The target is a phonon-limited hole mobility at 300 K of 1239 cm²/(V s) for BN (wurtzite), with a tolerance of 40 cm²/(V s). We vary the biaxial strain in the (10-10) plane and calculate each setting with PBEsol in Quantum ESPRESSO 7.5. For the mobility, the bands were fitted to HSE06 in VASP, and the electron–phonon couplings come from a GGA in Quantum ESPRESSO. We can run the calculation at -3.6, -2.4, -1.2 and 0 %, and at no other setting.

At 0 %, the first calculation gives 491 cm²/(V s).
Because the first run already sat at the end of the range and came out too low, every remaining setting lies on one side of it. We therefore continued with -1.2 % and obtained 895 cm²/(V s).
Following a straight line through the last two runs leads to roughly -2.2 %. The closest available setting, -2.4 %, yields 1126 cm²/(V s).
We need to go further in the same direction, and -3.6 % gives 1232 cm²/(V s).
With this result inside the tolerance, the search is complete. It took four runs in total.